Biaxial strain in its plane required for a target minimum direct gap of BSb (single layer)

Target: a minimum direct gap of 0.354 eV for BSb (single layer), within 0.005 eV, set by biaxial strain in its plane. Runs use PBEsol in GPAW. The choice of setting is restricted to -1, 0, +1 and +2 %.

Starting at +1 % gives 0.337 eV. Too low, with no direction known from one run. A second run at 0 % gives 0.308 eV.

The last two runs, joined by a straight line, reach the target at about +1.6 %. The run at +2 %, the nearest setting, yields 0.363 eV. Between the neighbouring settings +1 % and +2 %, the results pass the target 0.354 eV without either coming within the tolerance. Setting +2 % comes closest, with 0.363 eV. By linear interpolation the target would be reached at about +1.7 %.

The table lists every run above in the order in which it was made.

| strain (%) | minimum direct gap (eV) |
|---|---|
| 1 | 0.337 |
| 0 | 0.308 |
| 2 | 0.363 |